# Which of the crystals that contain tantalum has the target formation energy?

Among 13 crystals that contain tantalum, we want one whose formation energy comes to -0.730 eV/atom, within 0.100 eV/atom. Calculations run one candidate at a time with PBEsol in VASP. Below is the mean atomic mass for all candidates, known before the search starts.

```
candidate      structure  mean atomic mass (u)
Ta2CuO6          P-42_1m                    58
TaRuN2             P-6m2                    78
TaNbI8              P422                   129
TaNb4As5            C2/m                    93
TaNbVO6             C2/m                    47
TaGe3             I4/mmm                   100
TaIrSi      half-Heusler                   134
TaVCN              P-6m2                    64
Ta3RuO8              R-3                    64
Ta3V7Ge6           P-62m                    83
SrTaSi2Sn2          Amm2                    94
Ta3Nb3Si2            R32                   110
Ti2TaNbO8           Immm                    41
```

In earlier results for crystals that contain tantalum, the ones whose mean atomic mass is higher mostly have a formation energy that is higher, so the mean atomic mass is a useful guide here.

We start with TaNbI8, which gives a formation energy of -0.618 eV/atom.

Being too high, this points towards a lower mean atomic mass. The candidate TaGe3, with a mean atomic mass of 100 u, gives 0.182 eV/atom.

The step to TaGe3 went against expectations and away from the target. The mean atomic mass alone does not decide the outcome, and we continue from here. Being too high, this points towards a lower mean atomic mass. The candidate Ta3V7Ge6, with a mean atomic mass of 83 u, gives -0.421 eV/atom.

A linear estimate based on the last two results gives a mean atomic mass of roughly 74 u. Among those left, TaRuN2 is closest at 78 u. Its result is -0.228 eV/atom.

With TaRuN2, the result went the wrong way despite the rule of thumb. The mean atomic mass is not the whole story, but we continue. Being too high, this points towards a lower mean atomic mass. The candidate TaVCN, with a mean atomic mass of 64 u, gives -0.763 eV/atom.

This crystal meets the requirement, which finishes the search after five runs.